Finding the biaxial strain in its plane at which InSe (single layer) reaches a set band gap

I want the biaxial strain in its plane at which InSe (single layer) has a band gap of 1.629 eV, to within 0.020 eV. The runs are PBE calculations in Quantum ESPRESSO 7.5. Runs are possible at -1.5, -0.75, 0, +0.75 and +1.5 % only, so I have to work with those points.

Starting point: 0 %, giving 1.371 eV.

This falls short of the target. I do not yet know the direction, so the second run is at −1.5 %. Result: 1.624 eV. That is within the tolerance, so I stop here after two runs.